### Target Young's modulus of Al3Ga2InP6 (Cm): scan over share of P replaced by N

Calculations with PET-MAD-S 1.6 in UPET were run for Al3Ga2InP6 (Cm) to find the share of P replaced by N giving a Young's modulus of 184.04 GPa, within 5.00 GPa. Runs could be carried out only at 0, 16.7, 66.7 and 83.3 %.

Starting at 16.7 %, the calculation returned 122.16 GPa.

Because the value was too low and one run could not tell the direction, the next run was placed at 66.7 %. It gave 180.68 GPa.

This was within the tolerance, and the search ended there.